# Search among crystals of two elements for a crystal with a prescribed minimum direct gap

It was to be determined which of 11 crystals of two elements has a minimum direct gap of 3.40 eV within 0.10 eV. Candidates were calculated one after the other using GPAW at the LDA level. Structural relaxation had been performed with PBEsol before the calculations reported here. For all candidates, the mean atomic mass was known beforehand. The values are given below.

\begin{tabular}{lrr}
\hline
candidate & structure & mean atomic mass (u) \\
\hline
SiGe & P-6m2 & 50 \\
Ge3N4 & I-43d & 39 \\
AlAs & wurtzite & 51 \\
NaSb & P2\_1/c & 72 \\
LiO & P-6m2 & 11 \\
LiCl & rock salt & 21 \\
Mg2C & antifluorite & 20 \\
Mg3As2 & P-3m1 & 45 \\
Al2Se3 & R3 & 58 \\
Be2C & antifluorite & 10 \\
In2O3 & R-3c & 56 \\
\hline
\end{tabular}

Earlier results for crystals of two elements show that those with a higher mean atomic mass mostly have a smaller minimum direct gap. This is used to guide the choice of candidates. The search was started with NaSb. Its minimum direct gap was found to be 0.55 eV. The value falls short of the target. Accordingly, Ge3N4, whose mean atomic mass is lower at 39 u, was calculated next and yielded 1.97 eV. Since the last result was too low, a candidate with a lower mean atomic mass was taken. For LiCl (21 u), 6.18 eV was obtained. The search was stopped after three runs. As follows from the results collected and the rule applied, the wanted crystal should have a mean atomic mass between 21 u and 39 u. No candidate in this interval remains to be tried. Of the values obtained, 1.97 eV for Ge3N4 came closest to 3.40 eV.